Which of 11 point defects in crystals that contain zinc has a maximum gap near the Fermi level of 1.50 eV, within 0.10 eV? The maximum gap near the Fermi level is calculated for one candidate at a time with PBEsol in the unnamed plane-wave code.

The table lists the distance to the site's neighbours of each candidate as obtained in earlier calculations.

| candidate | crystal structure | defect | mean distance to neighbours (Å) |
|---|---|---|---|
| Zn2GaNO2 | Cmc2_1 | Cd-doped, cell of 36 atoms | 2.154 |
| ZnS | P6_3mc | Mo-doped, cell of 48 atoms | 2.313 |
| Na2HfZnO4 | C2/m | 25% La | 2.347 |
| ZnCdHgTe3 | P3m1 | Bi-doped, −2.4% biaxial strain in the (0001) plane, cell of 24 atoms | 3.012 |
| Zn4SiSnO8 | I-4 | In-doped, cell of 28 atoms | 2.124 |
| ZnSe | zinc blende | Fe-doped, cell of 54 atoms | 2.409 |
| Zn3Te2Se | I-4m2 | I-doped, cell of 30 atoms | 2.814 |
| ZnCu2SiSe4 | Pmn2_1 | In-doped, cell of 32 atoms | 2.730 |
| ZnAl2O4 | spinel | Se-doped, cell of 56 atoms | 2.159 |
| Mg2ZnSe2S | Cmc2_1 | Te-doped, cell of 48 atoms | 2.708 |
| ZnSi2SnO7 | C2 | Ge-doped, cell of 33 atoms | 1.762 |

In earlier results for point defects in crystals that contain zinc, those with a larger distance to the site's neighbours mostly showed a smaller maximum gap near the Fermi level. Candidates are chosen with this in mind.

Calculation begins with Ge-doped ZnSi2SnO7, whose maximum gap near the Fermi level is 2.91 eV. Too high, so the search turns to a larger distance to the site's neighbours, choosing Mo-doped ZnS (2.313 Å), which gives 1.45 eV. The search ends here, as this crystal fulfils the requirement.